To find the biaxial strain in its plane at which the mean nearest-neighbour distance of PtSnS4 (single layer) is 2.4473 Å, within 0.0007 Å, I ran a series of calculations with PBE in CP2K. The settings open to us are 0, +0.5, +1 and +2 %, and no other values can be run.

The first run, at 0 %, gave 2.4459 Å. The value so far was too low, and since stretching a crystal usually moves its atoms apart, the next setting had to lie on the side that corrects this. I chose +1 %, which gave 2.4532 Å. With the target somewhere between the results at 0 % and +1 %, I chose +0.5 %, between the two, and obtained 2.4495 Å. The search ended without a match. The target of 2.4473 Å lies between the results for the neighbouring settings 0 % and +0.5 %, but neither comes within the tolerance. 0 % is the closer one, giving 2.4459 Å. Interpolating linearly between the two, the target would be reached at about +0.19 %.